## Finding the biaxial strain in the (001) plane that gives Zr2HfTi2N5 (Immm) a desired mean nearest-neighbour distance

Here the question is at which biaxial strain in the (001) plane the mean nearest-neighbour distance of Zr2HfTi2N5 (Immm) comes to 2.188 Å (within 0.001 Å). Calculations with PBEsol in Quantum ESPRESSO 7.5 provide the answer. Runs are available at -1, -0.5, 0, +0.5 and +1 % and at no other settings.

Our first calculation was done at -0.5 %. It yields 2.179 Å. The value so far is too low. Since stretching a crystal usually moves its atoms apart, the next run moved to 0 %, which gave 2.183 Å.

The linear estimate based on the last two runs is about +0.63 %. Running at +0.5 %, the nearest setting on offer, gives 2.188 Å. This is close enough to 2.188 Å to satisfy the tolerance, and the search stops at this point.